Matching a wanted lattice parameter c in TiFe2BiO6 (R3) by changing the pressure

The task is to find the pressure at which TiFe2BiO6 (R3) has a lattice parameter c of 14.027 Å, within 0.020 Å. I use PBEsol calculations in the unnamed code for it. Keep in mind that the setup allows 0, 1.5, 3 and 6 GPa and nothing else.

The first result, at 6 GPa, is 13.872 Å.

The value so far is too low. Since pressure usually shortens the lattice parameters, I move to 3 GPa, which gives 14.025 Å. That result is close enough to 14.027 Å, and the search ends after two runs.